Goal: a mean nearest-neighbour distance of 2.3715 Å for In5AsP2N2 (I-4m2), within 0.0010 Å, by tuning the biaxial strain in the (001) plane. Calculations: PET-OMAD-S in UPET. I can only run the calculations at -2, -1, 0, +1 and +2 %.

At 0 % the result is 2.3574 Å. Result is too low. From physics, stretching a crystal usually moves its atoms apart. Next I ran +1 %, and it gave 2.3647 Å.

A straight line through the last two runs reaches the target at about +1.9 %. The nearest setting available is +2 %, which gives 2.3719 Å. Good enough: the result is within tolerance, and I made three runs in total.